# Screening crystals that contain tellurium for a target mean nearest-neighbour distance

The goal is a mean nearest-neighbour distance of 2.442 Å, with a tolerance of 0.010 Å. We go through 11 crystals that contain tellurium one at a time and calculate the mean nearest-neighbour distance with PET-OMat-S in UPET.

The following table gives the mean atomic mass of the candidates, known before the search.

```
candidate      structure  mean atomic mass (u)
Ga3SbTe5Se            Cm                   105
Mg2Zn2CdTe5           Pm                    93
AlAgTeSe              Cc                    85
Cd2HgTe3            Imm2                   135
MgTe         zinc blende                    76
La2TeS2           I4/mmm                    94
MnCrTe2              R3m                    91
Mg4Te2SeS           P3m1                    58
Zn2TeSe           Pmc2_1                    84
Zn2TeS              P3m1                    73
MgZn3Te4            Amm2                    91
```

The choice follows a trend in earlier results for crystals that contain tellurium: where the mean atomic mass is higher, the mean nearest-neighbour distance is mostly larger as well.

First, we calculate AlAgTeSe and obtain 2.552 Å.

Too high, so we turn to Zn2TeS, whose mean atomic mass of 73 u is lower. It gives 2.447 Å.

With this result, the crystal matches the target, and the search finishes.